The aim is to identify which of 11 crystals of space group C222 has a formation energy of -0.43 eV/atom within 0.05 eV/atom. Candidates are calculated one after another with r2SCAN in VASP 6.6.1.

Earlier calculations provide the mean nearest-neighbour distance for each candidate. These values are collected below.

```
candidate	mean nearest-neighbour distance (Å)
InAlSb2	2.88
Sn5Pb3	3.09
ScNb2AlO8	1.95
TiTaSi3Ge	2.53
Ge5Pb3	2.75
HfTi2VSi4Ge4	2.56
Sc4Cu2AsPSe4	2.51
Ti2WSi6	2.53
V2H	1.78
NiAuSn8	2.72
Ti2WGe6	2.63
```

The choice of candidates is guided by earlier results for crystals of space group C222, in which a larger mean nearest-neighbour distance mostly goes with a higher formation energy. The calculation of Ti2WGe6 is carried out first and gives -0.23 eV/atom. A smaller mean nearest-neighbour distance is sought in the next candidate because the last result lies above the target. This leads to TiTaSi3Ge, with 2.53 Å, which gives -0.43 eV/atom. This crystal is therefore accepted as the one looked for, and the search is concluded.